## Finding the biaxial strain in the (0001) plane that sets the minimum direct gap of GaInS2 (P-6m2)

This search looks for the biaxial strain in the (0001) plane at which GaInS2 (P-6m2) has a minimum direct gap of 0.81 eV, within 0.02 eV. Each run uses LDA in CP2K. Runs are available only at 0, +0.75, +1.5 and +2.25 %.

At 0 %, the first run gives 0.94 eV. The starting setting was the most extreme one available. Its value exceeded the target. Settings on the far side do not exist, so the search moved the other way. With +0.75 %, the value is 0.80 eV.

No further runs are needed. The tolerance is met. Between the runs, interpolation gives about +0.696 % for exactly 0.81 eV.